Search for a target minimum direct gap among crystals of space group R3m

Among 10 crystals of space group R3m, one with a minimum direct gap of 1.233 eV within 0.060 eV is sought. Candidates are calculated one after another using r2SCAN in VASP.

Values of volume per atom for the candidates, obtained in earlier calculations, are collected in the table below.

| candidate | volume per atom (Å³) |
|---|---|
| Tl3BiSe3 | 31.9 |
| BiSbSe3 | 27.2 |
| Ga4As3P | 22.1 |
| Hf4NiPt3Ge4 | 18.5 |
| ZnHg2PbTe4 | 36.3 |
| Zn3Be2TeS4 | 19.1 |
| MgHgS2 | 24.3 |
| ZrHf2Ti2O10 | 10.2 |
| BeCd3SeS3 | 23.0 |
| Cd7Se3S4 | 26.9 |

Earlier calculations on crystals of space group R3m indicate that volume per atom and minimum direct gap mostly move in opposite directions: a larger volume per atom usually accompanies a smaller minimum direct gap. The candidates are chosen accordingly.

The initial calculation, for BeCd3SeS3, yields 1.972 eV. This is too high, so a crystal with a larger volume per atom is taken next: Tl3BiSe3, whose volume per atom is 31.9 Å³. It gives 1.226 eV. This crystal is therefore the one sought, and the search ends.